The target is a maximum atomic spin moment of 1.86 μB for Fe4TeSe3 (Pmm2), with a tolerance of 0.01 μB. The setting varied is the biaxial strain in the (001) plane. Each run uses PBEsol in Quantum ESPRESSO 7.5. Calculations could be carried out at -1, 0, +1 and +2 % and at no other settings.

The first run, at 0 %, gives 1.98 μB. This is too high. One run does not show which direction to go, so a second run is made at -1 %. It gives 1.86 μB. The result falls within the tolerance. In total, the search took two runs.